**A target effective electron mass among crystals with the wurtzite structure**

Using r2SCAN in GPAW 26.7.0, we calculate the effective electron mass of 13 crystals with the wurtzite structure one at a time until one comes to 0.16 mₑ, within 0.01 mₑ. The following table collects the band gap of the candidates, as found in earlier calculations.

```
candidate  band gap (eV)
AlP                 2.31
BeS                 4.12
SiC                 2.68
ZnS                 2.81
CdS                 1.61
BeSe                3.72
MgSe                3.36
ZnSe                1.96
AlAs                2.13
GaSb                0.46
BeO                 8.34
ZnO                 1.24
MgS                 4.14
```

Earlier results for crystals with the wurtzite structure show that those with a larger band gap mostly have a larger effective electron mass. This guides the choice of the next candidate.

We start with BeSe, whose effective electron mass comes out as 0.39 mₑ. The value exceeds the target, so we turn to a crystal with a smaller band gap. For GaSb, at 0.46 eV, the result is 0.05 mₑ. A linear estimate based on the last two results suggests a band gap of about 1.51 eV. We therefore calculate CdS, whose band gap of 1.61 eV is the nearest remaining, and find 0.16 mₑ. This result is within the tolerance of the target value, so the search stops, having needed three runs.